## Lattice parameter a of YMn6Sn6 (P6/mmm) as a function of share of Sn replaced by Ge

For YMn6Sn6 (P6/mmm), which share of Sn replaced by Ge gives a lattice parameter a of 5.4458 Å? Within 0.0100 Å is close enough. Calculations with PBE in VASP 6.6.1 will tell. Bear in mind that the runs are limited to 0, 16.7, 66.7, 83.3 and 100 %.

At 66.7 %, the starting point, the value is 5.2608 Å.

That is too low. One run cannot show which way to go, so we try a second setting, at 100 %. It gives 5.1733 Å.

This is worse, not better. So we switch to the other side, at 0 %. There the value is 5.4523 Å.

That is close enough to 5.4458 Å. The search stops after three runs.